Which of the sheets that contain sulfur has the wanted electron affinity?

Among 11 sheets that contain sulfur, we want one whose electron affinity is 4.75 eV, within 0.04 eV. The electron affinity comes from r2SCAN+D3(BJ) calculations in GPAW 26.7.0, one crystal at a time.

We already know the band gap of every candidate from earlier calculations:

| candidate | form | band gap (eV) |
|---|---|---|
| HfPt2S6 | single layer | 1.784 |
| ZrHf2Se4S2 | single layer | 1.093 |
| Ga3In3Se4S2 | 2 layers | 1.706 |
| MnS2 | single layer | 0.814 |
| PtSeS | 4 layers | 0.520 |
| HfS2 | 3 layers | 1.553 |
| GeS2 | 2 layers | 1.720 |
| WS3 | 3 layers | 1.201 |
| ZrHfS4 | single layer | 1.546 |
| Al2SeS | parallel, Se over S | 2.117 |
| SnS2 | 3 layers | 1.802 |

We use a trend from earlier results. In sheets that contain sulfur, a larger band gap usually comes with a smaller electron affinity.

The search begins with Al2SeS, which gives 3.96 eV. The result is too low, so we go to a smaller band gap. The next candidate is WS3 (band gap 1.201 eV). We get 4.78 eV. This is the crystal we were looking for.